Finding which of the 13 crystals that contain molybdenum has a formation energy of -0.5366 eV/atom, within 0.0300 eV/atom, meant calculating the candidates one after the other, which I did with PBE in CP2K.

The mean atomic mass, which did not need calculating, is given for each candidate in the table below.

\begin{tabular}{lr}
\hline
candidate & mean atomic mass (u) \\
\hline
TiMoH (Cm) & 48 \\
TiAlWMo (F-43m) & 89 \\
TaWMo2P4 (P-6m2) & 85 \\
ZrMoSi3Ge (Amm2) & 57 \\
Zr2TiMoSi8 (P2) & 46 \\
NbRuMo2 (Heusler) & 96 \\
ZrMoCN (P4/mmm) & 53 \\
AlRu2Mo (Heusler) & 81 \\
MoP (NiAs type) & 63 \\
AgMo3 (Pm-3n) & 99 \\
AlMoGe (P3\_212) & 65 \\
W2MoC3 (R32) & 83 \\
Ru11Mo (Pmm2) & 101 \\
\hline
\end{tabular}

For crystals that contain molybdenum, earlier results show the mean atomic mass and formation energy mostly rise together: where the mean atomic mass is higher, the formation energy is mostly higher as well. That guided the choice. For NbRuMo2, the first one I calculated, the result was 0.0920 eV/atom. Since the result was above the target, I moved to ZrMoSi3Ge, with a lower mean atomic mass of 57 u, and got -0.3300 eV/atom. That is too high, so next I took a crystal with a lower mean atomic mass: Zr2TiMoSi8, whose mean atomic mass is 46 u. It gave -0.5213 eV/atom. That makes this crystal the one being looked for, and the search stops here.